Searching sheets that contain bismuth for a chosen band gap

Among 11 sheets that contain bismuth, we calculate the band gap of one candidate at a time with vdW-DF-C09 in SIESTA, looking for one within 0.050 eV of 0.472 eV. We can start from earlier results, which give the following values of mean nearest-neighbour distance for the candidates.

```
candidate                    form  mean nearest-neighbour distance (Å)
BiSbTe3                  2 layers                               3.0646
GeBi2Te3Se               2 layers                               3.0030
PbBi2Te4             single layer                               3.1340
SrBi2Te4             single layer                               3.1575
BiSbSe3      parallel, Se over Sb                               2.8806
GeBi2Te2Se2          single layer                               2.9307
VBiC2                    2 layers                               2.1055
YBi2SbS6             single layer                               2.6979
SnBi2Te4             single layer                               3.1072
Bi2Te3                   2 layers                               3.1122
GeBi2Te4                 2 layers                               3.0450
```

Past results for sheets that contain bismuth point the way, since a larger mean nearest-neighbour distance in these crystals has mostly come with a larger band gap.

Our first calculation, for GeBi2Te3Se, gives 0.000 eV.

That falls short of the target, which points to a larger mean nearest-neighbour distance. The choice is SrBi2Te4, with a mean nearest-neighbour distance of 3.1575 Å, and it comes out at 1.278 eV.

A straight line through the last two results puts the target at a mean nearest-neighbour distance of about 3.0601 Å. Of the crystals left, BiSbTe3 comes closest, at 3.0646 Å, and it gives 0.497 eV.

This crystal fits the target of 0.472 eV, and the search ends here.